Using TASK in GPAW, the biaxial strain in the (001) plane is varied until the minimum direct gap of PbTe (rock salt) lies within 0.004 eV of 1.609 eV. The crystal structures had been relaxed with PBEsol before these calculations. Runs are possible at -1, -0.5, 0, +0.5 and +1 % only, so the answer has to be one of these settings.

Starting at 0 %, the calculation gives 1.577 eV. Since the value is below the target and a single run gives no direction, a second run follows at +0.5 %, giving 1.602 eV. The direction was right, the distance not. At +1 %, further on, the result is 1.621 eV. None of the settings meets the tolerance. The results for +0.5 % and +1 %, which are neighbours, lie on either side of 1.609 eV. Closest is +0.5 % with 1.602 eV, and linear interpolation between the two places the target near +0.68 %.